## Selecting among films with (110) faces by ionisation energy

The question is which of 10 films with (110) faces has an ionisation energy of 4.72 eV, within 0.10 eV. The ionisation energy is calculated with HSE06@PBE in GPAW, for one candidate at a time. Before these calculations, the structures were relaxed with r2SCAN. The following table collects known values. It lists the band gap of each candidate, as found in earlier calculations.

\begin{tabular}{lrrr}
\hline
candidate & crystal structure & film & band gap (eV) \\
\hline
Al4CO4(110) & Cmc2\_1 & 9.6 Å & 0.99 \\
LiInO2(110) & I4\_1/amd & 6.1 Å & 3.12 \\
SnC(110) & zinc blende & 9.0 Å, H-capped & 2.51 \\
SnS2(110) & I-42d & 9.7 Å & 2.67 \\
Cd3TeSe2(110) & Cmc2\_1 & 8.7 Å & 2.20 \\
MgSnAs2(110) & I-42d & 10.8 Å & 1.40 \\
CsTlICl(110) & P4mm & 10.3 Å & 3.54 \\
SrF2(110) & fluorite & 4.1 Å & 7.77 \\
BaSe(110) & rock salt & 13.9 Å & 2.54 \\
SiGe(110) & zinc blende & 11.7 Å, H-capped & 1.57 \\
\hline
\end{tabular}

The choice is guided by earlier results. For films with (110) faces, those with a larger band gap mostly show a higher ionisation energy.

The search begins with SnC(110), which gives 4.94 eV.

This is too high. So the next candidate should have a smaller band gap. It is Cd3TeSe2(110), with a band gap of 2.20 eV. It gives 6.13 eV.

Against the rule of thumb, Cd3TeSe2(110) moved the result away from the target. So the band gap is only a rough guide. The search goes on. As the value was above the target, Al4CO4(110) was calculated next, having a smaller band gap, 0.99 eV. It gave 4.76 eV.

This crystal fits. Three runs were made in all.